This search looks for the biaxial strain in the (100) plane at which In2SiGeO7 (Cm) reaches a minimum direct gap of 3.19 eV, within 0.01 eV. I ran the calculations with r2SCAN in the unnamed plane-wave code. My runs are restricted to a fixed set of settings, namely -1.5, -0.75, 0, +0.75 and +1.5 %.

I began with a run at -1.5 %, which gave 3.27 eV. I started at the end of the available range and got a value that was too high. That leaves only the settings on one side, and I continued with 0 %, which gave 3.19 eV. The result lies within the tolerance of the target, so no further runs are needed.